## Minimum direct gap of In2CdTe2Se2 (C2) as a function of strain along [100] under uniaxial stress

We search for the strain along [100] under uniaxial stress that brings the minimum direct gap of In2CdTe2Se2 (C2) to 1.20 eV within 0.01 eV, using HSE06 in PySCF. A prior PBE relaxation fixes the structures used here. The available runs cover -3, -1.5, 0, +1.5 and +3 % and no settings in between.

The first run, at 0 %, gives 1.27 eV. That lies above the target. One run cannot show which way to move, so the next run goes to +1.5 % and gives 1.33 eV. A straight line through the last two runs reaches the target at about -1.8 %. The nearest available setting is -1.5 %, which gives 1.19 eV. That result meets the tolerance, and the search ends after three runs.